Calculations with PBEsol in PySCF are used to identify which of 12 films that contain aluminium reaches an electron affinity of 3.81 eV, within 0.03 eV, by taking the candidates one at a time. It should be kept in mind that the geometries come from a prior relaxation with PBE. Each candidate's band gap is available from earlier calculations, and the table that follows sets these values side by side.

```
candidate           crystal structure                     film  band gap (eV)
AlIn4Sb3As2(11-20)                R3m                    4.5 Å           1.25
Al2SbAs(11-20)                    R3m                    8.5 Å           0.85
InAlSb2(11-20)                    R3m                    9.1 Å           0.80
AlInSbAs(11-20)                   R3m                    6.6 Å           0.28
AlP(0001)                        R-3m                    6.6 Å           2.16
Al5SbAs3P(010)                   Imm2                    4.1 Å           1.29
Al5Sb2As3(110)                      –  10 Å, Sb at the surface           0.21
AlCuTe2(110)                    I-42d                    8.6 Å           0.95
AlAs(110)                 zinc blende                    8.1 Å           1.08
AlBSbAs(11-20)                    R3m                    3.9 Å           1.26
Al3SbAs2(100)                   I-4m2                    4.2 Å           1.39
AlGa2SbP2(100)                  I-4m2                    4.1 Å           0.89
```

In earlier results for films that contain aluminium, a larger band gap has mostly been accompanied by a smaller electron affinity. We use this trend to decide which of the candidates to examine.

The search begins with Al5SbAs3P(010), which yields 3.69 eV. Since the value lies below the target, we turn to a crystal with a smaller band gap, namely AlAs(110) with 1.08 eV, and obtain 4.35 eV. From the last two points, a straight line reaches the target at a band gap of about 1.25 eV. We therefore calculate AlIn4Sb3As2(11-20), whose band gap of 1.25 eV is closest, and obtain 3.80 eV. This is within the tolerance around the target of 3.81 eV, so the crystal sought has been found.